### Tuning the effective electron mass of V2MoO8 (Cmm2) by strain along [100] under uniaxial stress

Calculations with TASK, performed in VASP 6.6.1, are used to determine the strain along [100] under uniaxial stress at which V2MoO8 (Cmm2) attains an effective electron mass of 0.988 mₑ, within 0.006 mₑ. The structures used here had been relaxed previously with a separate method, r2SCAN. The setting can take only the values -1.5, -0.75, 0, +0.75 and +1.5 %, and no others are available for calculation.

A first calculation at +1.5 % gives a value of 0.969 mₑ. The value from the first run was too low, and that run already used an extreme setting. So the search can only go one way. +0.75 % comes next and gives 1.000 mₑ. The search ended without a matching setting. The results for +0.75 % and +1.5 %, adjacent among the available settings, bracket the target of 0.988 mₑ, yet both lie outside the tolerance. The nearest result, 1.000 mₑ, belongs to +0.75 %, and a straight line between the two results reaches the target at approximately +1.04 %.